We need the share of Ge replaced by Si that brings the density of Ge3Sn (P3m1) to 5.444 g/cm³, within 0.090 g/cm³. Runs are made with r2SCAN in VASP. Results can be obtained only for 0, 16.7, 66.7, 83.3 and 100 %.

Start at 100 %. Result: 3.589 g/cm³.

Too low on the first run, which used an end setting. The remaining settings all lie on one side. Next: 66.7 %. Result: 4.244 g/cm³.

The last two points, joined by a straight line, hit the target near 6 %. Next run: 0 %. Result: 5.416 g/cm³.

This falls within the tolerance, and the search is done.